**Determination of the pressure at which TiTaRu2 (Heusler) attains a specified volume per atom**

Calculations with r2SCAN in VASP are carried out at several values of the pressure until the volume per atom of TiTaRu2 (Heusler) lies within 0.030 Å³ of 14.493 Å³. The available runs are limited to the settings 0, 3, 6 and 12 GPa.

A first run at 0 GPa gives 15.127 Å³. Given that pressure lowers the volume per atom, a value that is too high points towards 3 GPa. The run at that setting gives 14.952 Å³. A linear estimate from the last two results places the target near 10.9 GPa. The closest setting that can be used is 12 GPa, which yields 14.483 Å³. This falls within the tolerance of the target, so the search ends.